**Selecting from crystals that contain antimony by maximum zone-centre phonon frequency without LO shift**

Which of the 13 crystals that contain antimony reaches a maximum zone-centre phonon frequency without LO shift of 837.10 cm⁻¹, within 30.00 cm⁻¹? To answer this, PBEsol calculations in the unnamed plane-wave code are run for one candidate at a time. Each candidate's mean nearest-neighbour distance, known from earlier calculations, appears in the following table.

| candidate | structure | mean nearest-neighbour distance (Å) |
|---|---|---|
| SbO2 | C2/c | 2.0065 |
| CaSbCN | R3m | 1.7417 |
| GaIn3Sb4 | Amm2 | 2.7394 |
| Sc2NbSbO8 | Cm | 1.9422 |
| In2SbAs | P3m1 | 2.6869 |
| Al2Ga2SbN3 | Amm2 | 1.9972 |
| CdSbS2Br | C2/m | 2.5860 |
| GaIn3Sb3As | Pmm2 | 2.7016 |
| CaCu2Sb2 | P-3m1 | 2.6700 |
| Ba2GaSbO6 | P4/mmm | 2.1386 |
| AlIn3Sb3N | R3m | 2.3260 |
| Ni3Sn2Sb | P6/mmm | 2.6081 |
| Al5GaSb6 | P3m1 | 2.6608 |

Earlier results for crystals that contain antimony show that those with a larger mean nearest-neighbour distance mostly have a lower maximum zone-centre phonon frequency without LO shift, and this guides the choice.

1. For AlIn3Sb3N, the first candidate, the maximum zone-centre phonon frequency without LO shift comes out as 598.89 cm⁻¹.
2. Since the result is below the target, the next candidate has a smaller mean nearest-neighbour distance. The choice is Ba2GaSbO6 (2.1386 Å), which gives 648.47 cm⁻¹.
3. This is too low, so a crystal with a smaller mean nearest-neighbour distance is next: Al2Ga2SbN3, with 1.9972 Å. It gives 713.46 cm⁻¹.
4. The value lies below the target, so the search turns to a smaller mean nearest-neighbour distance and takes Sc2NbSbO8, at 1.9422 Å. This gives 853.93 cm⁻¹.

Thus the crystal being looked for is found after four runs.